Aim: find which of 12 crystals of space group P-62m that contain silicon has a bulk modulus of 270.9 GPa, within 4.0 GPa. The bulk modulus is calculated with PBEsol in VASP, one candidate at a time. Earlier calculations give the formation energy of each candidate. The table lists them.

```
candidate  formation energy (eV/atom)
NbWSi                          -0.493
PdPtSi                         -0.771
Ru2Si                          -0.328
TaPdSi                         -0.612
ScPdSi                         -1.039
NbPdSi                         -0.705
HfTiSi                         -0.811
TiTaSi                         -0.669
Pt2Si                          -0.669
TiNbSi                         -0.728
ZrTiSi                         -0.856
Cu2Si                          -0.050
```

Earlier data on crystals of space group P-62m that contain silicon: formation energy and bulk modulus mostly rise together. So a higher formation energy points to a higher bulk modulus. This guides the selection. The first candidate, TiTaSi, gives 191.3 GPa. Below the target. Next candidate: Ru2Si, with a higher formation energy of -0.328 eV/atom. Result: 272.2 GPa. This is the crystal we were looking for. No further candidate is needed.